# Finding the strain along [010] under uniaxial stress that gives TaNbSe3 (P2_1/m) its wanted uniaxial stress

This search asks at which strain along [010] under uniaxial stress TaNbSe3 (P2_1/m) reaches a uniaxial stress of -1.82 GPa, within 0.40 GPa. GPAW with PBE supplies the values. Only the settings -3, -1.5, +1.5 and +3 % are available for a run, and the search stays within them.

The first run, at +1.5 %, gives 1.61 GPa. The current result is too high. Since more stretching needs more tensile stress, the next run moves to -1.5 %, which gives -1.90 GPa. The run at -1.5 % gives -1.90 GPa, which meets the target of -1.82 GPa. The search takes two runs.